At what strain along [001] under uniaxial stress does AlInP2 (P-4m2) have a minimum direct gap of 1.474 eV, within 0.005 eV? LDA runs in PySCF 2.15.1 are used to find out. The crystal structures were relaxed beforehand with PBEsol. The available settings are 0, +0.8, +1.6 and +2.4 %, and nothing in between can be run.

The first run, at 0 %, gives 1.546 eV. Already at an end of the range, the first run gave a value that is too high. That leaves settings on one side only. Next is +1.6 %, which gives 1.476 eV. Close enough to 1.474 eV. The search stops after two runs.